The aim is to find the share of Mg replaced by Ca at which MgSe (zinc blende) has a volume per atom of 35.41 Å³, to within 0.40 Å³. I use r2SCAN in the unnamed code. Runs are available at 0, 16.7, 66.7, 83.3 and 100 % and at no other settings.

My first run is at 66.7 %. It gives 31.98 Å³. Too low so far. I probe 0 % to see which way the value moves, and obtain 26.29 Å³. Wrong direction. I switch to 83.3 % on the other side and get 33.62 Å³. Right direction, but too short a step. I continue to 100 % and get 35.27 Å³. It matches the target of 35.41 Å³ within the tolerance. Search complete.